A screen of crystals that contain aluminium for a chosen minimum direct gap

Which of 13 crystals that contain aluminium has a minimum direct gap of 2.3 eV, within 0.1 eV? The minimum direct gap is calculated for one candidate at a time with PBE in SIESTA.

For each candidate, the mean nearest-neighbour distance is already known from previous calculations and is listed below.

\begin{tabular}{lrr}
\hline
candidate & structure & mean nearest-neighbour distance (Å) \\
\hline
AlAgTe2 & I-42d & 2.6989 \\
AlIn2N3 & Imm2 & 2.0065 \\
Al5AsP4 & Imm2 & 2.4007 \\
La2YAlO6 & P4/mmm & 2.1319 \\
LaYAl2O6 & P4/mmm & 2.0317 \\
AlCuO2 & R-3m & 1.8977 \\
Zn2Al3GaO8 & R-3m & 1.9527 \\
Al2GaIn3As3P3 & Cm & 2.4640 \\
Al2GaAs2P & P3m1 & 2.4447 \\
LuMgAlO4 & I4mm & 1.8833 \\
AlGaInAs3 & Cm & 2.5202 \\
TaNbAl2O8 & Cm & 1.8541 \\
Al3InO6 & Cm & 1.8962 \\
\hline
\end{tabular}

In earlier results for crystals that contain aluminium, the minimum direct gap mostly falls as the mean nearest-neighbour distance rises, so that a larger mean nearest-neighbour distance goes with a smaller minimum direct gap. The candidates are chosen accordingly. The first crystal to be calculated is AlGaInAs3, and the result is 0.4 eV. Because the value is too low, the search turns to LaYAl2O6, which has a smaller mean nearest-neighbour distance (2.0317 Å). The calculation gives 3.5 eV. From the last two points, a straight line predicts a mean nearest-neighbour distance of roughly 2.2208 Å. The nearest remaining crystal is La2YAlO6, with 2.1319 Å. It yields 1.9 eV. At this point the workflow stops. The rule used to choose candidates, together with the results gathered, places the wanted mean nearest-neighbour distance between 2.0317 Å and 2.1319 Å. None of the candidates not yet computed has a value in that interval, so no further run is started. The nearest result was that of La2YAlO6, 1.9 eV.